## Adjusting biaxial strain in the (001) plane to reach a chosen density in BaClF (P4/nmm)

Goal for BaClF (P4/nmm): find the biaxial strain in the (001) plane that gives a density of 4.30 g/cm³, to within 0.01 g/cm³. Runs are done in UPET 0.3.1 at the PET-OMat-S level. Calculations are limited to 0, +0.8, +1.6 and +2.4 %.

Run 1, at 0 %, yields 4.37 g/cm³. Current value too high. As stretching a crystal usually lowers its density, +0.8 % is the setting to try now. It gives 4.33 g/cm³.

A straight line through the last two runs reaches the target at about +1.40 %. The nearest available setting is +1.6 %, which gives 4.30 g/cm³. That is within the tolerance of the target, so the search stops here.